Finding a crystal with a wanted electron affinity among films that contain bromine

We want to find, among 12 films that contain bromine, one with an electron affinity of 4.331 eV give or take 0.100 eV. Each candidate is calculated in turn using GPAW with PBEsol.

From earlier calculations, the band gap of every candidate is already known:

| candidate | crystal structure | film | band gap (eV) |
|---|---|---|---|
| Cs3Rb3IBr2Cl3(100) | Cmm2 | 8.7 Å | 3.7 |
| Si3Br(0001) | – | 10 Å, H-capped, Br at the surface | 0.6 |
| SiGe3Br(010) | – | 13 Å, H-capped, Br at the surface | 0.2 |
| KTlBr2(11-20) | P-3m1 | 6.8 Å | 2.9 |
| MnSbS2Br(010) | C2/m | 3.8 Å | 1.0 |
| CsKBr2(11-20) | – | 7 Å, Cs at the surface | 3.9 |
| GaAgAsBr(010) | Cc | 8.3 Å | 1.1 |
| CaCdAsBr(11-20) | P-6m2 | 7.2 Å | 1.6 |
| Cs2BrCl(11-20) | R-3m | 10.0 Å | 4.0 |
| In2IBr(010) | Amm2 | 9.3 Å | 1.3 |
| Zn6As3BrCl2(10-10) | P31m | 6.2 Å | 1.4 |
| CsPbBr3(010) | Pnma | 9.1 Å | 3.1 |

Among films that contain bromine, a larger band gap has mostly gone with a smaller electron affinity in earlier results, and the search uses this to choose candidates.

1. To begin, we calculate Cs3Rb3IBr2Cl3(100) and obtain 1.371 eV.
2. Since we fell short, the next choice is Si3Br(0001), with a smaller band gap of 0.6 eV. Its result is 4.534 eV.
3. Drawing a straight line through the two latest results, we expect the target near a band gap of 0.8 eV. The closest remaining candidate is MnSbS2Br(010) (1.0 eV), which gives 4.318 eV.

The result lies within the tolerance, which makes this crystal the answer.